This entry searches 11 crystals that contain barium for one with a band gap of 2.9 eV, allowing 0.1 eV. I calculate candidates in turn with HSE06@PBE, using GPAW. The crystal structures had been relaxed with PBEsol before these calculations. The mean atomic mass of each candidate is already known and is listed below.

```json
[
  {"candidate": "BaHf2SnO6", "structure": "P4/mmm", "mean atomic mass (u)": 71},
  {"candidate": "Ba2CaTeO6", "structure": "I4/m", "mean atomic mass (u)": 54},
  {"candidate": "Ba3SrNb2O9", "structure": "P6_3/mmc", "mean atomic mass (u)": 55},
  {"candidate": "BaSn2PbO6", "structure": "Amm2", "mean atomic mass (u)": 68},
  {"candidate": "BaSr2Sn3O9", "structure": "P4/mmm", "mean atomic mass (u)": 54},
  {"candidate": "KBaNbSnO6", "structure": "F-43m", "mean atomic mass (u)": 48},
  {"candidate": "Ba3TaNbO8", "structure": "R3m", "mean atomic mass (u)": 63},
  {"candidate": "KBaNbPbO6", "structure": "F-43m", "mean atomic mass (u)": 57},
  {"candidate": "Ba2SeO", "structure": "P4/mmm", "mean atomic mass (u)": 92},
  {"candidate": "BaCO3", "structure": "Pnma", "mean atomic mass (u)": 39},
  {"candidate": "Ba2YTaO6", "structure": "Fm-3m", "mean atomic mass (u)": 64}
]
```

The choice is guided by earlier results for crystals that contain barium. In these, crystals with a higher mean atomic mass mostly have a smaller band gap.

Starting with Ba2CaTeO6, the band gap is 5.2 eV. Since the value is too high, a higher mean atomic mass is needed. BaHf2SnO6 has 71 u and gives 4.3 eV. The result is above the target. I turn to a crystal with a higher mean atomic mass, Ba2SeO (92 u), which gives 2.8 eV. With this, the crystal that meets the target of 2.9 eV is found, and the search ends.